For TaWSeS3 (single layer), the aim is to find the strain along the line at right angles to a shortest lattice vector under uniaxial stress at which the mean nearest-neighbour distance comes to 2.4397 Å within 0.0006 Å. Calculations with PBEsol, carried out in VASP, settle the matter. It should be kept in mind that the available settings are restricted to -2, -1, 0, +1 and +2 %, and no calculation can be performed between or beyond them.

The first run, at −2 %, gives 2.4295 Å. It is known that stretching a crystal usually moves its atoms apart. With the current value too low, this fixes the side on which the search must continue, and the run with −1 % returned 2.4330 Å. The last two runs, joined by a straight line, suggest that the target is reached at about +0.9 %. We therefore take +1 %, the nearest setting, and obtain 2.4398 Å. That is close enough to 2.4397 Å, so no further run is needed.

All of these calculations are gathered in the table that follows, in the order in which they were performed.

| strain (%) | mean nearest-neighbour distance (Å) |
|---|---|
| −2 | 2.4295 |
| −1 | 2.4330 |
| 1 | 2.4398 |